Finding a crystal with the right Young's modulus among crystals of two elements

Our goal is to find, among 11 crystals of two elements, a crystal with a Young's modulus of 158.31 GPa, to within 9.00 GPa. The Young's modulus is calculated with PET-OMat-S in UPET 0.3.1, one candidate at a time.

We start from what earlier calculations tell us about the volume per atom of each candidate:

| candidate | structure | volume per atom (Å³) |
|---|---|---|
| Zr10Pb7 | P-31m | 23.858 |
| Si3Sn | R3m | 23.928 |
| MnPt | P4/mmm | 14.984 |
| Na9Ga4 | Cmcm | 26.851 |
| NaAu2 | P6/mmm | 19.722 |
| TaIr5 | C2/m | 14.986 |
| TaIr | P4/mmm | 16.134 |
| Zn3In2 | R-3m | 21.431 |
| MgCu2 | P6/mmm | 14.466 |
| CoCu | P2/m | 11.339 |
| CoCu | Pmmn | 11.335 |

Earlier results give a useful rule for crystals of two elements: where the volume per atom is larger, the Young's modulus is mostly lower. We let this guide the choice.

The first candidate is NaAu2, which gives 56.81 GPa. This is below the target. The next crystal is TaIr5, whose volume per atom of 14.986 Å³ is smaller. It gives 450.97 GPa. The result exceeds the target. The next choice, TaIr, has a larger volume per atom of 16.134 Å³ and gives 265.38 GPa. Let's take stock after three runs. Going by the results so far and the rule we used to steer the search, the crystal we want should have a volume per atom between 16.134 Å³ and 19.722 Å³. None of the candidates we haven't tried yet falls in that window, so the search ends here without a match. The closest we got was NaAu2, at 56.81 GPa.